## Tuning the volume per atom of BaSrO2 (P-6m2) through the share of Sr replaced by Ca

This search looks for the share of Sr replaced by Ca that gives BaSrO2 (P-6m2) a volume per atom of 17.571 Å³, within 0.080 Å³. Each run is a calculation with r2SCAN in VASP 6.6.1. Runs were possible at a fixed set of values, namely 0, 33.3, 66.7 and 100 %.

A first run at 0 % returns 18.726 Å³. The first run sat at one end of the range of settings, and its result came out too high. That leaves settings on one side only. The next run, at 33.3 %, gives 18.174 Å³.

Drawing a straight line through the last two results points to about 70 %. The closest setting we can use is 66.7 %. It gives 17.615 Å³. It lies within the tolerance of the target. No further run is needed.